## Screening crystals with the Heusler structure for a given linear thermal expansion coefficient at 300 K

The question is which of 16 crystals with the Heusler structure has a linear thermal expansion coefficient at 300 K of 7 ×10⁻⁶/K, within 1 ×10⁻⁶/K. The linear thermal expansion coefficient at 300 K was calculated for one candidate at a time, with PBEsol in VASP.

Listed here is the bulk modulus of each candidate, as obtained in earlier calculations.

```
candidate  bulk modulus (GPa)
ScInNi2                 135.0
TiAlRu2                 228.5
LiIn2Rh                 105.2
LiCo2Ge                 174.0
ScInAg2                 100.0
ZrGaNi2                 170.6
LuPd2Pb                 115.6
MgZnAg2                  92.6
TiInCu2                 135.5
ScGaNi2                 147.8
ScGaCu2                 119.7
LuNi2Sn                 134.2
ZrAlNi2                 165.9
ScAlNi2                 144.1
Y2ZnHg                   71.2
TaAlNi2                 209.8
```

For crystals with the Heusler structure, previous results indicate that the bulk modulus and the linear thermal expansion coefficient at 300 K tend to move in opposite directions: where the bulk modulus is higher, the linear thermal expansion coefficient at 300 K is mostly smaller. This informs the order of candidates.

For the first candidate, ZrGaNi2, the linear thermal expansion coefficient at 300 K comes out as 13 ×10⁻⁶/K. The value is too high. Moving to a higher bulk modulus, the next candidate was TiAlRu2, with 228.5 GPa, and it gave 7 ×10⁻⁶/K. This is the crystal in question, and the search ends after two runs.